The aim is to locate the biaxial strain in the (100) plane for which SiGeO4 (Cmmm) has a volume per atom of 9.01 Å³, accurate to 0.01 Å³, and VASP calculations at the PBE level serve this purpose. Because runs can be performed only at -1, -0.5, 0, +0.5 and +1 %, the discussion that follows is confined to these settings.

Starting at 0 %, one obtains 8.87 Å³.
The result so far was too low, and since stretching a crystal usually gives it more volume, the next run used +1 %, which gave 9.01 Å³.
This value is within the tolerance of the target, so no further runs were needed, and the search was complete after two runs.